The task is to find the strain along [010] under uniaxial stress at which Si4Ge (C2/m) has a band gap of 0.41 eV, within 0.01 eV. I use PBE in GPAW 26.7.0 for the calculations. For this exercise, runs are possible at 0, +1, +2 and +3 % only.

I begin with 0 %, which yields 0.59 eV.

Because the first setting was already the last one available in its direction, a value that is too high leaves me with one side to search. I pick +2 % and obtain 0.42 eV.

This meets the target of 0.41 eV within the tolerance, and the search stops.